Finding the pressure that gives AlGa2P3 (I-4m2) a set lattice parameter a

Task: find the pressure at which the lattice parameter a of AlGa2P3 (I-4m2) reaches 3.958 Å within 0.007 Å, using GFN1-xTB calculations in tblite 0.8.0. Runs can be made at 0, 2, 4 and 8 GPa only.

At 0 GPa: 3.975 Å.

Because pressure usually shortens the lattice parameters, a value that is too high calls for 4 GPa. Result: 3.907 Å.

The target lies between the results at 0 GPa and 4 GPa, so 2 GPa comes next and gives 3.938 Å.

The target 3.958 Å lies between the results for 0 GPa and 2 GPa, but neither is within the tolerance. Closest is 0 GPa, with 3.975 Å. A straight line between the two reaches the target at about 0.9 GPa.